Let's find which biaxial strain in the (001) plane brings the volume per atom of Mg5ZnO6 (C2/m) to 9.547 Å³, within 0.020 Å³. The calculations use PBE in VASP. We can only run the calculation at a fixed set of settings, namely -3, -2, -1 and 0 %.

So first we try 0 %. That gives 9.683 Å³. The value so far is too high. We know that stretching a crystal usually gives it more volume, so the next setting should lie on the side that corrects this. That points to −1 %, which gives 9.537 Å³. This result is within the tolerance, which ends the search.